**Finding a crystal with a chosen volume per atom among crystals of three elements**

This section records a search among 11 crystals of three elements for one with a volume per atom of 16.53 Å³, with a tolerance of 0.60 Å³. Candidates are calculated one after another with PET-OMAD-S using UPET 0.3.1.

The mean atomic mass of each candidate is already known and is listed below.

```
candidate,structure,mean atomic mass (u)
TiPO4,Cmcm,23.8
Ge6SnPb5,P-4m2,132.5
LiBi6Se8,R-3,126.2
Ti3Mo3Si4,Amm2,54.4
TiVC2,P-6m2,30.7
Sc2GaN3,Cmc2_1,33.6
TiVGa5,Pmc2_1,63.9
TiTa2Al9,C2/m,54.4
Li2BrCl,P4/mmm,32.3
Ga2AsP,R3m,61.3
TaSbO5,I4mm,54.7
```

Among crystals of three elements, a higher mean atomic mass has mostly gone with a larger volume per atom in earlier results, and the choice of candidates is guided by this.

First, Li2BrCl is calculated, giving a volume per atom of 18.09 Å³. The value is too high. A crystal with a lower mean atomic mass is taken next, TiPO4 (23.8 u), and gives 10.62 Å³. On a straight line through the two latest results, the target corresponds to a mean atomic mass of about 30.5 u. Among the remaining candidates TiVC2 is nearest, with 30.7 u. Its value is 11.09 Å³. Summary of the unsuccessful search: according to the rule used and the results to date, the required mean atomic mass lies between 30.7 u and 32.3 u. No candidate left untried falls in that range. Closest value: 18.09 Å³, obtained for Li2BrCl.